The task is to find the pressure at which Ga4TeSe3 (P3m1) has a minimum direct gap of 0.498 eV. A result within 0.008 eV counts. We use PBEsol+D3(BJ) in SIESTA. All structures had already been relaxed with PBE+D3(BJ). The calculations here used those structures. Runs are possible at 0, 1, 2, 3 and 4 GPa, and at no other setting.

We begin with a run at 0 GPa. It returns 0.398 eV. We started at the extreme setting. The value was too low. So we can only move in one direction, and 2 GPa comes next. It gives 0.441 eV. Draw a straight line through the last two runs. It reaches the target at about 4.7 GPa. The nearest available setting is 4 GPa. It gives 0.567 eV. Fit a straight line to the last two points. The target falls at roughly 2.9 GPa. So we run at 3 GPa, the nearest setting. We get 0.499 eV. That meets the tolerance. No further runs are needed.